This search varies the biaxial strain in the (001) plane for TeO2 (P4_32_12). The target is an electronic permittivity of 5.69, give or take 0.01. The calculations use PBE in VASP 6.6.1. The settings available for runs are -1.6, -0.8, 0, +0.8 and +1.6 %, and no others.

The search begins with a run at 0 %, which gives 5.60. The value is too low. With one point the direction is unclear. At -0.8 %, the second run gives 5.65.

The last two runs, joined by a straight line, hit the target near -1.44 %. The closest available setting is -1.6 %, which gives 5.69. This is close enough to the target of 5.69. The search is complete.

The table gives each run in the sequence in which it was done.

| strain (%) | electronic relative permittivity |
|---|---|
| 0 | 5.60 |
| -0.8 | 5.65 |
| -1.6 | 5.69 |